Target: a density of 6.2 g/cm³ ± 0.1 g/cm³ for Li2NbBiO6 (P4/m). Setting varied: pressure. Method: r2SCAN, run in VASP 6.6.1. The accessible settings are limited to 0, 4, 8 and 16 GPa.

A first run at 0 GPa yields 5.7 g/cm³. The result so far is too low. As pressure raises the density, the search moves to 4 GPa, which yields 5.8 g/cm³. Drawing a straight line through the last two results puts the target near 20.0 GPa. The run at 16 GPa, the nearest setting, gives 6.2 g/cm³. This lies within the tolerance of the target, so no further run is needed. Total: three runs.

The runs above, listed in the order in which they were carried out:

<table>
<tr><th>pressure (GPa)</th><th>density (g/cm³)</th></tr>
<tr><td>0</td><td>5.7</td></tr>
<tr><td>4</td><td>5.8</td></tr>
<tr><td>16</td><td>6.2</td></tr>
</table>